# Pt3Se5S (P3m1): setting the volume per atom with the biaxial strain in the (0001) plane

At what biaxial strain in the (0001) plane does the volume per atom of Pt3Se5S (P3m1) come to 19.437 Å³, within 0.020 Å³? Calculations with PBE+D3(BJ) in VASP answer this. The available settings are limited to 0, +1, +2 and +3 %.

Starting at 0 %, the result is 19.324 Å³.

Our current value is too low, and stretching a crystal usually gives it more volume. The search therefore moves to +2 %, which gives 19.552 Å³.

From a straight line through the previous two runs, the estimate is about +1.0 %. The next run is at +1 %, as near to it as we can get, giving 19.431 Å³.

This lies within the tolerance around the target of 19.437 Å³, and the search stops after three runs.